The biaxial strain in the (001) plane at which Ni2Pd2SiGe3 (Pm) reaches a target in-plane stress

I looked for the biaxial strain in the (001) plane at which the in-plane stress of Ni2Pd2SiGe3 (Pm) reaches 2.53 GPa, within 0.60 GPa, by calculating it with PBEsol in the unnamed plane-wave code. Only -3, -1.5, +1.5 and +3 % can be used as settings.

At +3 %, the first calculation yields 5.47 GPa. At this point the result was too high. It is known that more stretching needs more tensile stress, so the next run used +1.5 % and gave 2.95 GPa. That is close enough to the target of 2.53 GPa, and no further runs were needed.